Matching a set Fermi velocity within crystals that contain tungsten

Using revPBE in GPAW 26.7.0, the Fermi velocity is calculated candidate by candidate until one of the 10 crystals that contain tungsten comes within 0.2 ×10⁵ m/s of 3.7 ×10⁵ m/s. Each candidate's volume per atom comes from earlier calculations and is shown in the following table.

```
candidate	volume per atom (Å³)
TiWC (P3m1)	12.763
NbW2 (I4/mmm)	16.826
HfWC (P3m1)	14.340
W2Mo (I4/mmm)	16.133
Al2W (antifluorite)	19.304
W2SiB (P-6m2)	13.311
WSiGe (I4mm)	14.706
HfWSi (I4mm)	17.149
VWC2 (Pmm2)	10.087
TaW3 (Fm-3m)	16.695
```

The choice of candidates follows a pattern seen in earlier results for crystals that contain tungsten: a larger volume per atom mostly comes with a higher Fermi velocity.

1. For TaW3, the first candidate, the result is 7.5 ×10⁵ m/s.
2. The result exceeds the target. Moving to a smaller volume per atom, the next candidate is W2SiB (13.311 Å³), which gives 3.6 ×10⁵ m/s.

This crystal is the one that was looked for, found after two runs.